Setting the band gap of Mg3ZnS4 (P-6m2) by means of the thickness of a film with (11-20) faces

At what thickness of a film with (11-20) faces does the band gap of Mg3ZnS4 (P-6m2) come to 2.26 eV, within 0.02 eV? Calculations with PBEsol in GPAW provide the answer. I could run the calculations only at the following settings: 4.2, 6.3, 8.4 and 10.6 Å.

The first run, at 10.6 Å, gave 2.09 eV.

Since the first result, taken at the outermost setting, was too low, only one direction was left to explore. The next run used 6.3 Å and returned 2.26 eV.

With this value inside the tolerance, I ended the search, having made two runs.